Among 10 single layers, we look for an electron affinity of 3.827 eV. A deviation of up to 0.060 eV is accepted. Candidates are calculated one by one with r2SCAN+D3(BJ), using GPAW. From earlier calculations, the band gap of each candidate is known:

```
candidate     band gap (eV)
In2Bi2Sb2Te9          0.511
Hf2SnS6               1.453
BiSb3Se6              0.858
GeAs                  1.810
ZrHfSe3S              0.876
WSeS                  1.846
WMoSe4                1.593
AlTe                  2.167
Hf2TeSe2S             0.421
SiP                   2.137
```

Earlier results for single layers give a useful rule. A larger band gap mostly comes with a smaller electron affinity. So the band gap guides the choice. The first candidate is BiSb3Se6. Its electron affinity comes out at 4.830 eV. Since the result is too high, we choose a crystal with a larger band gap. This is GeAs, at 1.810 eV. Its result is 3.689 eV. A straight line through the last two results puts the target at a band gap of about 1.695 eV. Of the remaining candidates, WMoSe4 comes nearest (1.593 eV). It gives 3.850 eV. This is the crystal we wanted. It took three runs.